Screening crystals of four elements for a target maximum zone-centre phonon frequency without LO shift

Among 12 crystals of four elements, a crystal with a maximum zone-centre phonon frequency without LO shift of 310.59 cm⁻¹, within 20.00 cm⁻¹, was sought. Candidates were calculated one after another using PET-MAD-S 1.6 in UPET. Values of volume per atom for each candidate, taken from earlier calculations, were as follows.

| candidate | structure | volume per atom (Å³) |
|---|---|---|
| Sc3AlGa2N6 | C2/m | 10.225 |
| NaCuHgTe2 | P-4m2 | 28.473 |
| ZrHf2Ti2N5 | I4/mmm | 11.048 |
| AlGaIn2N4 | Cm | 13.155 |
| Zn5Hg3SeS7 | P3m1 | 22.268 |
| GeSnSb2Te5 | Cm | 32.983 |
| HfTaV2Si4 | Pmmm | 14.702 |
| Mg2Hg4Se3S3 | P3m1 | 26.807 |
| AlIn2As2N | P3m1 | 21.790 |
| BeAg2GeS4 | I-4 | 19.812 |
| AlGa2SbP2 | Imm2 | 22.995 |
| ZrTa2Mo3C6 | P2/m | 10.983 |

The choice was guided by earlier results for crystals of four elements: in most of them, a larger volume per atom came with a lower maximum zone-centre phonon frequency without LO shift. The search began with GeSnSb2Te5, whose maximum zone-centre phonon frequency without LO shift came out as 146.06 cm⁻¹. Being too low, the value called for a crystal with a smaller volume per atom. Mg2Hg4Se3S3, at 26.807 Å³, was chosen and gave 356.50 cm⁻¹. A straight line through the last two results put the target at a volume per atom of about 28.154 Å³. Of the remaining candidates, NaCuHgTe2 came nearest, with 28.473 Å³, and it gave 222.69 cm⁻¹. The search ended without a match. Based on the results so far and the rule that guided the search, the wanted crystal was expected to have a volume per atom between 26.807 Å³ and 28.473 Å³, but none of the untried candidates fell in that range. The closest result was that of Mg2Hg4Se3S3, at 356.50 cm⁻¹.